This search looks for a crystal with a density of 5.459 g/cm³, within 0.300 g/cm³, among 12 crystals that contain germanium. Each candidate is calculated separately with PBEsol as implemented in VASP. The candidates and their known mean atomic mass are listed below.

```json
[
  {"candidate": "GeSnO4", "structure": "Pmmm", "mean atomic mass (u)": 42.56},
  {"candidate": "ZrGe", "structure": "NiAs type", "mean atomic mass (u)": 81.93},
  {"candidate": "ZrTaGe2", "structure": "Pmm2", "mean atomic mass (u)": 104.36},
  {"candidate": "W10Si5Ge", "structure": "Fmm2", "mean atomic mass (u)": 128.22},
  {"candidate": "Cu2GeTe3", "structure": "Cc", "mean atomic mass (u)": 97.09},
  {"candidate": "Ge8Te7S", "structure": "Pmmm", "mean atomic mass (u)": 94.14},
  {"candidate": "Li2TiGeO5", "structure": "P4/nmm", "mean atomic mass (u)": 23.82},
  {"candidate": "Zr2Ge2PbC", "structure": "I-4m2", "mean atomic mass (u)": 91.15},
  {"candidate": "SnGeSiC", "structure": "Pmm2", "mean atomic mass (u)": 57.86},
  {"candidate": "Si21Ge2Sn", "structure": "Cm", "mean atomic mass (u)": 35.57},
  {"candidate": "GeSn5C2", "structure": "R3m", "mean atomic mass (u)": 86.28},
  {"candidate": "NiPtRu2Ge4", "structure": "Pm", "mean atomic mass (u)": 93.30}
]
```

Within crystals that contain germanium, earlier results associate a higher mean atomic mass mostly with a higher density, which guides the choice. W10Si5Ge is calculated first. Its density is 14.860 g/cm³. This is above the target, so a crystal with a lower mean atomic mass is taken next: Si21Ge2Sn, with a mean atomic mass of 35.57 u. It gives 2.851 g/cm³. The last two results, taken on a straight line, reach the target at a mean atomic mass of approximately 55.69 u. The candidate closest to this value is SnGeSiC (57.86 u), for which the result is 5.358 g/cm³. With this result the target of 5.459 g/cm³ is met within the tolerance, and the search among the crystals ends here.